## Selection of crystals that contain bismuth by effective electron mass

The aim was to find which of 13 crystals that contain bismuth had an effective electron mass of 0.578 mₑ, within 0.020 mₑ. The effective electron mass was calculated for one candidate at a time with PBE+D3(BJ) in CP2K. Earlier calculations had already given the band gap for every candidate, as shown in the following table.

| candidate | structure | band gap (eV) |
|---|---|---|
| Bi4Sb4Te5SeS6 | Pm | 0.47 |
| LiBiI4 | C2/m | 2.01 |
| AuBiH4O4 | P2/m | 2.12 |
| AgBiH4O4 | P2/m | 0.85 |
| SrCuBiSe3 | Cmcm | 1.28 |
| Bi4Sb4TeSe5S6 | Pm | 0.33 |
| CaMg2Bi2 | P-3m1 | 0.60 |
| RbBiO2 | R-3m | 0.73 |
| AgBiTeSe | R3m | 0.50 |
| Bi4S4I3Cl | Pm | 1.44 |
| BiSbBr6 | C2 | 2.27 |
| SrCuBiO3 | Cmcm | 1.54 |
| AlBiSe3 | R3c | 0.92 |

Candidates were chosen using a trend seen in earlier results for crystals that contain bismuth, where a larger band gap mostly came with a larger effective electron mass. The search began with Bi4S4I3Cl, whose effective electron mass came out as 0.372 mₑ. Since the value was too low, LiBiI4 was calculated next, as its band gap of 2.01 eV was larger. The result was 0.412 mₑ. This was too low, so a crystal with a larger band gap came next: BiSbBr6, with a band gap of 2.27 eV. It gave 0.590 mₑ. The value was within the tolerance, so this crystal was taken as the result of the search.